### Setting the lattice parameter c of GaP (wurtzite) by share of Ga replaced by In

The goal is the share of Ga replaced by In at which GaP (wurtzite) has a lattice parameter c of 6.92 Å, to within 0.03 Å. Each run uses PBE in VASP 6.6.1. The choice of setting is limited to 0, 33.3, 50, 83.3 and 100 %.

Start at 50 %. This gives 6.64 Å. That is too low. One run does not show which way to go, so we try 33.3 %. This gives 6.55 Å.

The direction was wrong. We turn to 83.3 %, on the other side, which gives 6.81 Å. The step helped but fell short. Continuing to 100 % gives 6.90 Å. Close enough to the target of 6.92 Å. The search ends after four runs.